### Finding a crystal with a target formation energy among crystals that contain barium

Our target is a formation energy of -0.8063 eV/atom, with a tolerance of 0.0700 eV/atom, somewhere among 10 crystals that contain barium. We calculate the candidates one by one with PBEsol in VASP.

Earlier calculations give the volume per atom of each candidate, listed in the table below.

| candidate | structure | volume per atom (Å³) |
|---|---|---|
| BaNiPdAs2 | P2/m | 20.46 |
| BaAlPt | P-6m2 | 26.64 |
| BaTi2SnO6 | P4/mmm | 12.27 |
| BaHgCl2F2 | R-3m | 25.11 |
| Ba3As2O8 | R-3m | 15.54 |
| BaIrPbO4 | I4mm | 14.46 |
| BaMgPCl | P4/nmm | 27.04 |
| Ba2CaBiN | P4/mmm | 30.22 |
| BaZnCd2O4 | P4/mmm | 15.13 |
| Ba3CdSn4O12 | Pmm2 | 13.77 |

For crystals that contain barium, earlier results suggest that the formation energy is mostly higher when the volume per atom is larger. The choice of candidates follows this trend. The first candidate is Ba3As2O8, and its formation energy comes out as -2.3838 eV/atom. Too low, so we choose a larger volume per atom. The next candidate is Ba2CaBiN (30.22 Å³), which gives -0.8457 eV/atom. This crystal therefore meets the target of -0.8063 eV/atom, and the search is complete after two runs.